Goal: a transverse speed of sound of 1.78 km/s (tolerance 0.07 km/s) among 11 crystals of space group Pm. Method: SevenNet-0 in SevenNet, one candidate per run. The table below lists the mean atomic mass of each candidate, which was already known.

```
candidate	mean atomic mass (u)
NiPtSiGe	88.6
Hf5GeN8	76.9
NiAg4PdSn2	104.3
Si7SnC8	25.7
CoPtSiGe	88.7
CuPb3Te2Se2	137.3
Al3GaAs2P2	45.3
PdPt7Si7Ge	108.8
In6Sb2AsP3	91.7
HfCo2Si4Ge	60.2
Ta3AgW4	173.3
```

I guide the choice by a trend seen in earlier results for crystals of space group Pm: those with a higher mean atomic mass mostly have a lower transverse speed of sound.

Starting candidate: PdPt7Si7Ge, result 1.33 km/s.

To bring the value up, I picked In6Sb2AsP3, with a lower mean atomic mass (91.7 u), and got 1.75 km/s.

That matches the target of 1.78 km/s within the tolerance, so this is the crystal I was after.